**Biaxial strain in the (111) plane as a means of setting the volume per atom of MnCo (CsCl type)**

The aim is to identify the biaxial strain in the (111) plane for which MnCo (CsCl type) exhibits a volume per atom of 10.87 Å³ within 0.05 Å³. The calculations employ PBEsol as implemented in VASP 6.6.1. Runs could be performed exclusively at -3, -1.5, 0, +1.5 and +3 %, and no intermediate settings were considered.

An initial calculation at −3 % yields 10.66 Å³. The value obtained so far is too low. Since stretching a crystal usually gives it more volume, the next run used 0 %, which gave 11.08 Å³. From a linear estimate through the last two points, the target is expected near −1.5 %. We therefore run at −1.5 %, the closest available setting, and obtain 10.86 Å³. The value thus meets the target of 10.87 Å³ within the stated tolerance, and the search ends here after three runs.